To find which of 12 crystals that contain yttrium reaches a maximum zone-centre phonon frequency without LO shift of 656 cm⁻¹ within 20 cm⁻¹, the candidates are calculated one after another with CP2K at the PBEsol level. For each of the candidates, the volume per atom has already been calculated in earlier work, and these values are collected in the table below.

```
candidate             volume per atom (Å³)
YPtAs (half-Heusler)                21.370
YPb2PS6 (Fm-3m)                     22.220
YAg2 (I4/mmm)                       20.726
YBi (rock salt)                     31.000
YTaO4 (P-4m2)                       11.190
YSn3 (Cu3Au type)                   26.252
CaYGeH (P-6m2)                      22.141
YAg2 (P6/mmm)                       21.193
YTaO4 (I-4m2)                       14.499
Y2O3 (R-3c)                         14.333
YGaN2 (P-4m2)                       14.619
YAlN2 (P3m1)                        14.293
```

The choice of candidates was guided by earlier results for crystals that contain yttrium, in which a larger volume per atom is mostly accompanied by a lower maximum zone-centre phonon frequency without LO shift. YAg2 (I4/mmm) is taken as the first candidate and yields 176 cm⁻¹. As the result falls short of the target, the search turns to a crystal with a smaller volume per atom, namely YTaO4 (P-4m2) (11.190 Å³), and obtains 670 cm⁻¹. This value matches the target of 656 cm⁻¹ within the tolerance, so this crystal is the one sought.